The question here is which uniaxial strain along z brings the volume per atom of Rh (fcc) to 13.31 Å³, with a tolerance of 0.02 Å³. The runs were done with LDA in the unnamed plane-wave code. Keep in mind that runs can be done only at -3, -2.5, -2, -1.5, -1, -0.5, 0, +0.5, +1, +1.5, +2, +2.5 and +3 %.

At +2 %, the first result is 13.50 Å³. The current result is too high. We know that stretching a crystal usually gives it more volume, so we move to -0.5 %, and the value there is 13.17 Å³. A straight line through the two latest results hits the target at about +0.56 %. The closest setting is +0.5 %, with a result of 13.30 Å³. The result lies within the tolerance, and the search is done after three runs.